Runs with PBE+D3(BJ) in VASP search for the number of layers that brings the ionisation energy of HfS2 (CdI2 type) to 6.33 eV, within 0.01 eV. At 1, 2, 3 and 5 layers a run is possible, and at no other setting.

Starting at 5 layers yields 6.24 eV. Already at an end of the range, the first run gave a value that is too low. That leaves settings on one side only. Next is 2 layers, which gives 6.31 eV. The change helped but did not suffice. At 1 layer, further along, the value is 6.33 eV. Here the search ends, since the result is within the tolerance.